This search runs through 10 crystals of three elements, one PBE+D3(BJ) calculation in CP2K at a time, until an effective hole mass of 0.373 mₑ, within 0.030 mₑ, turns up. Each candidate's minimum direct gap comes from earlier calculations and appears in the table below.

```
candidate	minimum direct gap (eV)
AlGa2As3 (P6_3mc)	0.661
BiSBr (Pnma)	1.895
K3TeF (Pm-3m)	2.520
LiBiO2 (R-3m)	1.343
ZnSnSe2 (R3m)	0.673
Sr2SeO (R-3m)	2.304
MgSnO2 (Imma)	1.861
Zn5Te2Se3 (Imm2)	0.812
AlB3P4 (P-6m2)	0.520
CdH2O2 (P-3m1)	2.016
```

Earlier results for crystals of three elements show that those with a larger minimum direct gap mostly have a larger effective hole mass as well. This trend guides the choice of candidates. For BiSBr, the first candidate, the calculation returns 0.806 mₑ. Too high. We turn to Zn5Te2Se3, whose minimum direct gap is smaller at 0.812 eV, and obtain 0.393 mₑ. This is the crystal the search is after, found after two runs.